**Screening crystals of space group R3m for a desired minimum optical phonon frequency**

Which of 12 crystals of space group R3m has a minimum optical phonon frequency of 34 cm⁻¹, within a tolerance of 2 cm⁻¹? To answer this, the minimum optical phonon frequency of individual candidates is calculated in turn with PET-OMat-S in UPET. Previous calculations have established the bulk modulus of each candidate. The table below presents these values.

```
candidate    bulk modulus (GPa)
FeNi2Pt                  194.77
MnCdAsCl                  32.37
Mg6CdTe4Se3               37.57
Ta2Si3C5                 195.92
MgCd4Se5                  44.71
BeCdSeS                   56.93
Zn4CdSe3S2                56.75
CuAuI2                    35.32
Li2IBr                    15.68
Ta3VCrC5                 275.35
Y2Sc4GaN7                180.10
Al5Bi2Sb3                 43.74
```

For crystals of space group R3m, previous results suggest that the bulk modulus and the minimum optical phonon frequency tend to rise together: those with a higher bulk modulus mostly have a higher minimum optical phonon frequency. This serves as a guide in the present search. The calculation for Y2Sc4GaN7, taken first, gives 62 cm⁻¹. To lower the result, a candidate with a lower bulk modulus is selected, namely BeCdSeS (56.93 GPa). It yields 83 cm⁻¹. The value obtained for BeCdSeS moved in the wrong direction, indicating that the bulk modulus is not all that governs the result. To lower the result, a candidate with a lower bulk modulus is selected, namely Li2IBr (15.68 GPa). It yields 33 cm⁻¹. With this result, the crystal sought has been found, the target of 34 cm⁻¹ having been met after three runs.